The aim was a density of 4.56 g/cm³ for Zn2SeS (P-4m2), within 0.01 g/cm³, by adjusting the biaxial strain in the (001) plane. All runs were PET-OMat-S calculations in UPET. Bear in mind that the only settings available for runs are 0, +0.75, +1.5 and +2.25 %.

To begin with I did a run at 0 % and got 4.59 g/cm³.

Because stretching a crystal usually lowers its density, a value that is too high tells you which side of the range to search. I therefore went to +0.75 % and got 4.56 g/cm³.

That falls within the tolerance, so no further runs were needed.